Biaxial strain in the (0001) plane needed for a chosen volume per atom in GeSn (R-3m)

We looked for the biaxial strain in the (0001) plane at which the volume per atom of GeSn (R-3m) comes to 28.9 Å³, allowing a tolerance of 0.1 Å³. Each run used MACE-MPA-0 in MACE. Calculations are available only at the following settings: -1.5, 0, +1.5 and +3 %.

Starting from +3 %, the first result is 30.1 Å³.

The value so far is too high. Since stretching a crystal usually gives it more volume, the next setting to try is 0 %, which gives 28.9 Å³.

That meets the target within the tolerance, which ends the search after two runs.